## Finding the strain along [010] under uniaxial stress that gives TiSi2 (Cmcm) a chosen volume per atom

The volume per atom of TiSi2 (Cmcm) is to be brought to 14.30 Å³, within 0.01 Å³, by a suitable choice of strain along [010] under uniaxial stress. The calculations use PBE in GPAW 26.7.0. For this question the available settings are -3, -2, -1 and 0 %. No other values can be computed.

The first run, at -2 %, gives 14.20 Å³. It is known that stretching a crystal usually gives it more volume. As the value obtained so far is too low, the search moves to 0 %, and the result there is 14.39 Å³. A straight line through the last two runs reaches the target at about -0.9 %. The nearest available setting is -1 %, which gives 14.30 Å³. The target of 14.30 Å³ is met at -1 %, with a value of 14.30 Å³, after three runs.